## Selection of a crystal with a prescribed Debye temperature from crystals with the cubic perovskite structure

Calculations with PBE in GPAW 26.7.0 are used to find, among 11 crystals with the cubic perovskite structure, one whose Debye temperature equals 94.62 K within 20.00 K. One candidate is calculated at a time.

The candidates and their known mean atomic mass are as follows.

\begin{tabular}{lr}
\hline
candidate & mean atomic mass (u) \\
\hline
RbCdCl3 & 60.8 \\
HfPbO3 & 86.7 \\
CaSiO3 & 23.2 \\
BaIrO3 & 75.5 \\
KCdCl3 & 51.6 \\
BaRuO3 & 57.3 \\
TiGeO3 & 33.7 \\
RbPbI3 & 134.7 \\
BaTiO3 & 46.6 \\
CsCdCl3 & 70.3 \\
RbGeBr3 & 79.6 \\
\hline
\end{tabular}

The search draws on a tendency seen in earlier results for crystals with the cubic perovskite structure, where those with a higher mean atomic mass mostly have a lower Debye temperature.

Calculated first, RbGeBr3 has a Debye temperature of 179.86 K. As the result exceeds the target, the next candidate should have a higher mean atomic mass. HfPbO3, with 86.7 u, yields 400.40 K. The result for HfPbO3 moved away from the target, contrary to the rule of thumb. The mean atomic mass therefore does not determine the outcome alone. To bring the result down, a crystal with a higher mean atomic mass is chosen, namely RbPbI3 at 134.7 u, and it yields 107.47 K. This value lies within the tolerance, which identifies the crystal sought. The search stops after three runs.